# SnO2 (C2/m): volume per atom as controlled by share of Sn replaced by Zr

The aim is to find the share of Sn replaced by Zr at which SnO2 (C2/m) has a volume per atom of 14.919 Å³ (tolerance 0.030 Å³). Calculations were run with PET-OMat-S+D3(BJ) in UPET. The available settings are limited to 0, 25, 50, 75 and 100 %.

The first run, at 50 %, gives 14.698 Å³. Being too low, the first result leaves the direction open. A second run at 25 % returns 14.537 Å³.

From a linear estimate the target should lie at roughly 84 %. The run is made at 75 %, the closest available setting, and returns 14.799 Å³. The last two runs, joined by a straight line, point to about 98 %. Taking the nearest available setting, 100 %, gives 14.902 Å³. That lies close enough to 14.919 Å³, and the search stops after four runs.